## Finding a crystal with a set change in volume per atom among rubidium-doped crystals

I have 13 rubidium-doped crystals to choose from, and I want one with a change in volume per atom of -0.781 % within 0.090 %. I compute the change in volume per atom for one candidate at a time, with r2SCAN in the unnamed plane-wave code. The table below gives the distance to the site's neighbours of each candidate, as known from earlier calculations.

| candidate | crystal structure | defect | mean distance to neighbours (Å) |
|---|---|---|---|
| Li2O | Pnma | Rb-doped, cell of 48 atoms | 2.490 |
| Sr3V2O8 | R-3m | Rb-doped, cell of 52 atoms | 2.770 |
| BaTiO3 | R3m | Rb-doped, cell of 45 atoms | 2.886 |
| BaWO4 | I4_1/a | Rb-doped, cell of 24 atoms | 2.864 |
| BaAgBi | P6_3/mmc | Rb-doped, cell of 24 atoms | 3.751 |
| KCaCO3F | P-6m2 | Rb-doped, cell of 28 atoms | 2.885 |
| BaO | NiAs type | Rb-doped, cell of 36 atoms | 2.920 |
| BaAgSeF | P4/nmm | Rb-doped, cell of 32 atoms | 2.794 |
| Cs2LiYCl6 | Fm-3m | Rb-doped, cell of 40 atoms | 3.676 |
| Cs2MnTe2 | C2/c | Rb-doped, cell of 30 atoms | 3.995 |
| BaPtSi3 | I4mm | Rb-doped, cell of 25 atoms | 3.373 |
| KNaMg2F6 | P4/mmm | Rb-doped, cell of 40 atoms | 2.849 |
| K3TaO8 | I-42m | Rb-doped, cell of 24 atoms | 2.769 |

Among rubidium-doped crystals, earlier results show that a larger distance to the site's neighbours mostly goes with a smaller change in volume per atom. I let this guide which candidate to try.

First I calculated Rb-doped BaPtSi3, and the change in volume per atom is -0.282 %. Above target, so the next candidate is Rb-doped Cs2LiYCl6, with a larger distance to the site's neighbours of 3.676 Å. It gives -0.507 %. The value is above the target. I therefore chose Rb-doped BaAgBi, with its larger distance to the site's neighbours of 3.751 Å, and got 0.876 %. Against the rule of thumb, Rb-doped BaAgBi took the result further from the target. The distance to the site's neighbours is clearly not the only factor, and the search goes on. Since the result is too high, I moved to Rb-doped Cs2MnTe2, whose distance to the site's neighbours is larger at 3.995 Å. The result is -0.775 %. This is the crystal I was looking for, so the search ends after four runs.